This section determines the share of Nb replaced by Ta that brings the transverse speed of sound of Nb (bcc) to 1.60 km/s, to within 0.02 km/s, using PET-OMAD-S as implemented in UPET. Calculations are available only at the settings 0, 25, 50, 75 and 100 %.

The initial run is made at 75 % and gives 1.24 km/s. A second point is needed, as the value is too low but one run cannot show which way to go. At 50 %, the result is 1.25 km/s. The last step went in the right direction but not far enough, so the next run is made further on, at 25 %. It gives 1.39 km/s. The value moved toward the target without reaching it. Continuing in the same direction, a run at 0 % gives 1.59 km/s. That result is within the tolerance, and the search is complete after four runs.

For reference, the runs described above are given below in the order in which they were made.

| share replaced (%) | transverse speed of sound (km/s) |
|---|---|
| 75 | 1.24 |
| 50 | 1.25 |
| 25 | 1.39 |
| 0 | 1.59 |